The question is which of 8 crystals that contain selenium reaches an effective hole mass of 0.4 mₑ, to within 0.1 mₑ. Each candidate is calculated in turn using rSCAN in VASP. The crystal structures had been relaxed with r2SCAN+D3(BJ) before these calculations. The band gap of each candidate is known from earlier calculations and is listed in the table below.

<table>
<tr><th>candidate</th><th>structure</th><th>band gap (eV)</th></tr>
<tr><td>W4TeSe3S4</td><td>Pm</td><td>0.8</td></tr>
<tr><td>HSe</td><td>P4_12_12</td><td>2.7</td></tr>
<tr><td>Sb6Te7Se2</td><td>C2/m</td><td>0.3</td></tr>
<tr><td>Mo4TeSe3S4</td><td>Pm</td><td>0.6</td></tr>
<tr><td>Sc6Te7Se2</td><td>C2/m</td><td>0.9</td></tr>
<tr><td>Hf3Se5S</td><td>R3</td><td>0.9</td></tr>
<tr><td>Bi6Te7Se2</td><td>C2/m</td><td>0.7</td></tr>
<tr><td>Sb4Se3S3</td><td>P2_1/m</td><td>1.0</td></tr>
</table>

Among crystals that contain selenium, a larger band gap has mostly come with a larger effective hole mass in earlier results. The search used this to decide which candidate to try.

The first candidate is Bi6Te7Se2, and its effective hole mass comes out as 0.2 mₑ. The result is below the target, so we choose a crystal with a larger band gap, namely Sc6Te7Se2 (0.9 eV). It gives 0.3 mₑ. This crystal meets the target within the tolerance, which ended the search after two runs.